### SrZn2Ge2 (I4/mmm): control of the mean nearest-neighbour distance by variation of the pressure

Calculations with r2SCAN, performed in GPAW 26.7.0, are used to find the pressure that brings the mean nearest-neighbour distance of SrZn2Ge2 (I4/mmm) to 2.718 Å within 0.001 Å. Runs can be carried out at 0, 0.5, 1 and 1.5 GPa and at no other settings.

The initial run is performed at 1 GPa and gives 2.704 Å.

The last value was found to be too low. This points to the side of 0.5 GPa, because pressure usually brings the atoms closer together, and a value of 2.711 Å was obtained with that setting.

A linear estimate from the last two runs places the target at about 0.00 GPa. The calculation is therefore performed at 0 GPa, the closest available setting, and yields 2.718 Å.

This result meets the target within the tolerance. The search was accordingly concluded, three runs having been made in all.